For Mo (bcc), we look for the biaxial strain in the (001) plane that gives a strain normal to the plane of -0.5 %, to within 0.1 %. Each run is an r2SCAN calculation in the unnamed plane-wave code. Only the settings -1.6, -0.8, +0.8 and +1.6 % are open to calculation, and no values in between can be tried.

We begin at -1.6 % and obtain 1.1 %. So far the value is too high. Physics gives a clear hint here: a crystal that is stretched in a plane usually gets thinner across it. Following that hint, we move to -0.8 % and obtain 0.5 %. The last two points, joined by a straight line, reach the target at about +0.53 %. At +0.8 %, the nearest setting, the result is -0.5 %. This is within the tolerance, and the search ends here after three runs.